## Searching among crystals with the rock-salt structure for a wanted maximum zone-centre phonon frequency without LO shift

We search 11 crystals with the rock-salt structure for a maximum zone-centre phonon frequency without LO shift of 403.14 cm⁻¹, within 20.00 cm⁻¹, running PET-MAD-S 1.6 in UPET for one candidate at a time. The candidates and their bulk modulus, as found in earlier calculations, are these:

| candidate | bulk modulus (GPa) |
|---|---|
| ZrGe | 115.6 |
| InN | 187.4 |
| GaP | 97.7 |
| VC | 247.7 |
| LaSe | 76.9 |
| TiN | 252.3 |
| GeSn | 51.2 |
| SnSb | 57.2 |
| SiC | 252.3 |
| ZrC | 210.2 |
| NaF | 53.5 |

The choice is guided by earlier results for crystals with the rock-salt structure, where a higher bulk modulus mostly went along with a higher maximum zone-centre phonon frequency without LO shift.

1. The first candidate is TiN, with a maximum zone-centre phonon frequency without LO shift of 535.39 cm⁻¹.
2. That result is too high, so a crystal with a lower bulk modulus comes next: InN, whose bulk modulus is 187.4 GPa. It gives 285.29 cm⁻¹.
3. A straight line through the last two results puts the target at a bulk modulus of about 218.0 GPa. Of the remaining candidates, ZrC comes closest, with 210.2 GPa, and gives 395.00 cm⁻¹.

This is the crystal we were looking for, so the search ends here.